We look for the pressure that brings the change in volume per atom of Ga2SbAs (R3m) to −8.3 %, with a tolerance of 0.4 %. The calculations use PBE as implemented in SIESTA. Runs can be carried out at 1.5, 3, 4.5 and 6 GPa but not in between or beyond these settings.

We start at 6 GPa, which gives −9.1 %. Next came 3 GPa, which gave −5.1 %. It was chosen because the first run, made at the outermost setting, had produced a value that was too low, leaving only the settings on one side. The target lies between the results at 3 GPa and 6 GPa, so we try 4.5 GPa, which lies between them. It gives −7.2 %. Settings 4.5 GPa and 6 GPa are neighbours, and the target of −8.3 % lies between their results. Both are outside the tolerance, so the search ends here without success. Of the two, 6 GPa is closer, at −9.1 %. Joining the two results with a straight line suggests the target would be reached at about 5.4 GPa.